A target ionisation energy of 7.358 eV, with a tolerance of 0.010 eV, is set for KBrO3 (R3m). The required thickness of a film with (11-20) faces is located by calculations with HSE06 in the unnamed code. All structures had previously been relaxed using PBE. Runs are possible only at the following settings: 9.1, 12.1, 15.1 and 18.1 Å.

A first run is made at 12.1 Å and gives 7.476 eV.

The value lies above the target. To establish the direction, a further run is made at 15.1 Å, which gives 7.362 eV. The result at 15.1 Å, 7.362 eV, is within the tolerance, so 15.1 Å is taken as the answer.